Let's find a crystal among 13 crystals of three elements whose Young's modulus is 324.8 GPa, within 5.0 GPa. We run UPET with PET-OMat-S+D3(BJ) on one candidate at a time.

Here is the mean nearest-neighbour distance for each candidate, known from earlier calculations:

<table>
<tr><th>candidate</th><th>mean nearest-neighbour distance (Å)</th></tr>
<tr><td>B4AsP3 (R3m)</td><td>1.956</td></tr>
<tr><td>Zn2BrCl3 (P3m1)</td><td>2.502</td></tr>
<tr><td>ZrPI (P3m1)</td><td>2.695</td></tr>
<tr><td>ZnSnN2 (F-43m)</td><td>2.048</td></tr>
<tr><td>As4P3I3 (Cm)</td><td>2.557</td></tr>
<tr><td>Al2TeSe (Cm)</td><td>2.524</td></tr>
<tr><td>InBi3S6 (R-3m)</td><td>2.725</td></tr>
<tr><td>BiSb3Te6 (Pm)</td><td>3.024</td></tr>
<tr><td>Al3AsP2 (Imm2)</td><td>2.373</td></tr>
<tr><td>SbSeS (C2/m)</td><td>2.463</td></tr>
<tr><td>LiIn5Te8 (C2)</td><td>2.768</td></tr>
<tr><td>ZnCd3S4 (Pmm2)</td><td>2.437</td></tr>
<tr><td>GaIn5P6 (P-4m2)</td><td>2.508</td></tr>
</table>

For crystals of three elements, earlier results suggest that a larger mean nearest-neighbour distance mostly goes with a lower Young's modulus. That tells us which candidate to try.

1. First up is As4P3I3, with a Young's modulus of 37.2 GPa.
2. This is below the target. The next crystal is ZnSnN2, whose mean nearest-neighbour distance of 2.048 Å is smaller. It gives 160.0 GPa.
3. As the result falls short of the target, B4AsP3, with a smaller mean nearest-neighbour distance of 1.956 Å, is calculated next and gives 327.8 GPa.

That settles it: this is the crystal we were looking for, found after three runs.